At which share of Zn replaced by Hg does the density of ZnSe (wurtzite) reach 6.8 g/cm³, within 0.1 g/cm³? Calculations with r2SCAN in the unnamed code can answer this. Runs were possible at a fixed set of settings only. These were 0, 25, 50, 75 and 100 %.

We start at 0 %. The result is 5.3 g/cm³. The first run sat at one end of the range of settings, and its value was too low. That leaves only settings on one side. The next run uses 50 %. It gives 6.8 g/cm³. The target is reached, and the search ends after two runs.